Tuning Ti3Co3Si2Ge (P-62m) to a set mean nearest-neighbour distance through the pressure

Question: at which pressure does the mean nearest-neighbour distance of Ti3Co3Si2Ge (P-62m) reach 2.371 Å, within 0.002 Å? Calculations with PBEsol in VASP answer it. Runs are available only at 0, 3, 6 and 12 GPa.

First run: 0 GPa, giving 2.394 Å. Current value: too high. It is known that pressure usually brings the atoms closer together. That points to 3 GPa, which gives 2.382 Å. A linear estimate from the last two runs puts the target at about 5.8 GPa. The next run is at 6 GPa, the nearest setting. Result: 2.371 Å. This meets the target of 2.371 Å. No further runs.

The runs above are collected in the following table, oldest first.

```
pressure (GPa)  mean nearest-neighbour distance (Å)
0                                             2.394
3                                             2.382
6                                             2.371
```